Target: band gap of Ag2BrCl (Imma) equal to 0.741 eV within 0.004 eV, varying biaxial strain in the (001) plane. Method PBEsol, code SIESTA 5.4.2. Structures were not relaxed at this level but taken from a PBE relaxation. Only 0, +1.2, +2.4 and +3.6 % can be run, and nothing in between.

First run, at 0 %: 0.754 eV. Result of the first run is too high, and it was taken at the outermost setting. The search therefore continues on the only side left, with +2.4 %, giving 0.710 eV. From a linear estimate the target lies at about +0.7 %, so next is +1.2 %, the closest available. It gives 0.740 eV. That is close enough to 0.741 eV to be within the tolerance, so no further runs are needed.